At which biaxial strain in the (001) plane does the mean nearest-neighbour distance of Ca6GeSnO2 (P4/mmm) come to 2.5164 Å, within 0.0020 Å? Calculations with LDA in CP2K give the answer. Calculations are available only at the following settings: -1.2, 0, +1.2 and +2.4 %.

A first calculation at 0 % yields 2.5349 Å.

Given that the value is too high and that stretching a crystal usually moves its atoms apart, the appropriate next setting is −1.2 %. It yields 2.5162 Å.

With this result the target of 2.5164 Å is met, and the search ends.

Between the runs, the value should pass exactly 2.5164 Å at about −1.19 %, judging by interpolation.